**Searching crystals that contain zinc for a target band gap**

Search over 9 crystals that contain zinc for a band gap of 4.064 eV, within 0.080 eV. One TASK calculation per candidate, run in GPAW. Structures were relaxed beforehand with PBEsol.

Each candidate's mean atomic mass is known in advance, as follows:

| candidate | structure | mean atomic mass (u) |
|---|---|---|
| ZnBeTe2 | P-4m2 | 82 |
| ZnHgS2 | P3m1 | 83 |
| ZnCdSeS | P3m1 | 72 |
| ZnHgSe2 | P3m1 | 106 |
| Zn6Te5Se | P3m1 | 92 |
| MgZn2S3 | P3m1 | 42 |
| ZnHgO2 | P3m1 | 74 |
| KLiZnTe2 | I-4m2 | 73 |
| KZnSb | P-6m2 | 75 |

Among crystals that contain zinc, a higher mean atomic mass has mostly gone with a smaller band gap in earlier results. The search uses this to pick candidates.

The search starts at Zn6Te5Se, which gives a band gap of 2.023 eV.

To bring the value up, ZnCdSeS is chosen for its lower mean atomic mass (72 u). Result: 2.771 eV.

The result is too low. Moving to a lower mean atomic mass, MgZn2S3 at 42 u gives 4.088 eV.

That is within the tolerance around the target of 4.064 eV, so this crystal is the answer. The search took three runs.